This search looks for the pressure that brings the change in volume per atom of Mg3PbS4 (R3m) to −4.260 % within 0.500 %, using UPET with PET-MAD-S 1.6+D3(BJ). Calculations are possible at 1.5, 3, 4.5 and 6 GPa, and at no other settings.

Our first setting is 4.5 GPa, which gives −7.298 %.

We are below the target, but one run does not give us a slope. At 1.5 GPa, the next run gives −2.732 %.

Going by a straight line through the two latest results, the target should be at roughly 2.5 GPa. So we take 3 GPa, the nearest available, and obtain −5.138 %.

No available setting meets the target. Neighbouring settings 1.5 GPa and 3 GPa bracket −4.260 %, yet both results fall outside the tolerance. Of the two, 3 GPa comes closest at −5.138 %, and linear interpolation puts the target near 2.5 GPa.